The question addressed is which share of Sn replaced by Ca gives SnTe (rock salt) a transverse speed of sound of 2.5 km/s to within 0.1 km/s. The answer comes from a series of LDA calculations in SIESTA 5.4.2. Calculations are limited to a fixed set of settings, namely 25, 50, 75 and 100 %.

Starting at 50 %, the workflow obtains 2.2 km/s.

As the result is too low and the direction of change is not yet known, the workflow tries 100 % next and obtains 2.5 km/s.

This result lies within the tolerance around the target of 2.5 km/s, so the search stops here after two runs.